# Adjusting strain along [11-20] under uniaxial stress to reach a target uniaxial stress for MgH2O2 (P-3m1)

The aim is to find the strain along [11-20] under uniaxial stress at which the uniaxial stress of MgH2O2 (P-3m1) reaches -0.81 GPa, within 0.20 GPa. This is determined with PBE+D3(BJ) calculations in VASP 6.6.1. Runs are available at -1, -0.5, +0.5 and +1 % and at no intermediate or further settings.

The run at +0.5 % is the first and gives 0.76 GPa. The result so far is too high. Since more stretching needs more tensile stress, the next run used -1 %, which gave -1.57 GPa. Drawing a straight line through the last two points puts the target near -0.51 %. The run at -0.5 %, the nearest available setting, gives -0.77 GPa. This is sufficiently close to the target of -0.81 GPa, so the search ends after three runs.